Our question is this: which biaxial strain in the (001) plane brings the volume per atom of ZrHf2TiO8 (P-42m) to 10.29 Å³, to within 0.01 Å³? To find out, we run calculations with LDA in VASP. The available settings are -1.5, -1, -0.5 and 0 %, and runs can only be done at these values.

The first run, at 0 %, gives 10.36 Å³.

The current result is too high. We can use what we know, namely that stretching a crystal usually gives it more volume, to pick -1 % as the next setting. It gives 10.22 Å³.

The linear estimate from the last two runs is about -0.50 %. The closest setting we can use is -0.5 %, which gives 10.29 Å³.

That is close enough to the target of 10.29 Å³, so the search stops here after three runs.